**Reaching a wanted band gap in Si2Ge (Imma): a scan of the pressure**

Using LDA in VASP, we search for the pressure that gives Si2Ge (Imma) a band gap of 0.31 eV, within 0.01 eV. The choice is limited to 0, 1.5, 3, 4.5 and 6 GPa, because runs were possible only at these settings.

A first run at 0 GPa results in 0.35 eV. With the first run at the limit of the range and its value too high, only the settings on the far side were left to try. 1.5 GPa came next and gave 0.33 eV.

A linear estimate from the last two runs puts the target at about 3.0 GPa, so the next run is at 3 GPa, the nearest setting available. It gives 0.31 eV. The result lies close enough to 0.31 eV to count as a match, and the search stopped here.